Which of 10 crystals of space group P-3m1 has a density of 12.983 g/cm³, within 0.100 g/cm³? The density is calculated for one candidate at a time with PBE in VASP. The known mean atomic masses of the candidates are as follows.

| candidate | mean atomic mass (u) |
|---|---|
| SiSbTe2 | 101.3 |
| As3Se2 | 76.5 |
| As2Se | 76.3 |
| BiS7 | 54.2 |
| Ag2PdS2 | 77.3 |
| BeSe4 | 65.0 |
| ZrH5 | 16.0 |
| In3Cl2 | 83.1 |
| As2CO3 | 35.0 |
| Ta5F2 | 134.7 |

Earlier results for crystals of space group P-3m1 show that those with a higher mean atomic mass mostly have a higher density. This guides the choice of candidate.

For In3Cl2, the first candidate, the density comes out at 4.246 g/cm³.

The value lies below the target, so Ta5F2, whose mean atomic mass of 134.7 u is higher, is calculated next, giving 13.022 g/cm³.

With the target of 12.983 g/cm³ met within the tolerance, the search ends here, after two runs, with this crystal.